## ZnAu2SiS4 (I-42m): setting the lattice parameter c by means of the pressure

Which pressure brings the lattice parameter c of ZnAu2SiS4 (I-42m) to 11.3378 Å, within 0.0040 Å, was established by successive PET-OMAD-S calculations with UPET 0.3.1. Calculations are available only at 0, 2, 4 and 6 GPa, so the search is confined to these settings.

The search begins at 0 GPa, where the value is 11.4211 Å. It is known that pressure usually shortens the lattice parameters. As the result so far was too high, the search continued with 2 GPa, yielding 11.3847 Å.

A linear estimate based on the two most recent runs places the target near 4.6 GPa, so the next calculation is made at 4 GPa, the closest available setting. It yields 11.3565 Å. From the last two runs, a linear estimate puts the target at roughly 5.3 GPa. The closest setting that can be used is 6 GPa, where the value is 11.3373 Å. This is close enough to the target of 11.3378 Å, and the search ended after four runs.

All runs mentioned in the preceding account are summarized below in their original order.

| pressure (GPa) | c (Å) |
|---|---|
| 0 | 11.4211 |
| 2 | 11.3847 |
| 4 | 11.3565 |
| 6 | 11.3373 |